Which of 17 crystals of space group Pm reaches a minimum direct gap of 1.697 eV? A deviation of up to 0.200 eV is accepted. The candidates are calculated one after the other, using GLLB-SC in GPAW. The geometries come from a prior relaxation with PBE.

The following table gives each candidate with its mean atomic mass, known beforehand.

| candidate | mean atomic mass (u) |
|---|---|
| GeSn2N4 | 52.30 |
| Si5PbN8 | 32.83 |
| YGa3N4 | 44.26 |
| Si3Ge2SnN8 | 32.88 |
| MgHg3SeS3 | 100.15 |
| Ga3InN4 | 47.50 |
| SiGe5N8 | 35.95 |
| ScGa2BAs4 | 61.86 |
| Al2GaN3 | 27.62 |
| MgZn2CdO4 | 41.43 |
| ZnCd3Se2S2 | 78.08 |
| AlGa2InP4 | 50.64 |
| Hf5GeN8 | 76.94 |
| WSnO5 | 54.65 |
| Pb4TeSe2S | 143.30 |
| SiGe3Sn2N8 | 42.53 |
| ZrSi5N8 | 24.55 |

Guide for the search: earlier results for crystals of space group Pm. In these, the minimum direct gap is mostly smaller where the mean atomic mass is higher. The first candidate is ZrSi5N8. Its minimum direct gap comes out as 4.699 eV. Since the value is too high, MgHg3SeS3 follows. Its mean atomic mass of 100.15 u is higher. The calculation gives 0.716 eV. The target should lie near a mean atomic mass of 81.53 u, by a straight line through the last two results. ZnCd3Se2S2 has 78.08 u, the nearest value left. The calculation gives 1.533 eV. The calculation for ZnCd3Se2S2 gives 1.533 eV. The target is met after three runs.